# How to pick, from crystals that contain oxygen, a crystal with a given bulk modulus

Suppose we need a crystal with a bulk modulus of 124.7 GPa, within 7.0 GPa, and we have 13 crystals that contain oxygen to choose from. The bulk modulus is calculated with PBEsol in the unnamed code, one candidate at a time.

The table below lists the formation energy of all candidates, taken from calculations done earlier.

| candidate | structure | formation energy (eV/atom) |
|---|---|---|
| SrSeO3 | P2_1/m | -1.968 |
| Gd3YSc4O12 | Pm | -3.608 |
| RbLaSeO | Pmm2 | -1.970 |
| Ba3ZrHf2O9 | P-3m1 | -3.412 |
| SnSeO4 | Pnma | -0.915 |
| Sr6Li2SbAsO12 | R-3 | -2.454 |
| MgO | wurtzite | -2.653 |
| Li2TaNbO6 | R3 | -2.695 |
| VBe3O4 | Pm-3m | -1.879 |
| MgZn3Cd2O6 | Cm | -1.479 |
| Cs3KTl4O4 | P1 | -0.977 |
| Sc2O3 | Pnma | -3.515 |
| Lu3YO6 | R3 | -3.578 |

Earlier results for crystals that contain oxygen show that those with a higher formation energy mostly have a lower bulk modulus, and we can use this to guide our choice.

1. Our first choice is Lu3YO6. Its bulk modulus turns out to be 157.6 GPa.
2. This is too high, so we next try a crystal with a higher formation energy: Ba3ZrHf2O9, whose formation energy is -3.412 eV/atom. It gives 167.2 GPa.
3. Contrary to the rule, Ba3ZrHf2O9 takes us further from the target. Clearly the formation energy alone does not decide the outcome, so we carry on. To bring the value down toward the target, we pick a crystal with a higher formation energy, namely Li2TaNbO6 with -2.695 eV/atom. It yields 121.0 GPa.

Since this result falls within the tolerance, we have found the crystal that matches 124.7 GPa, after three runs.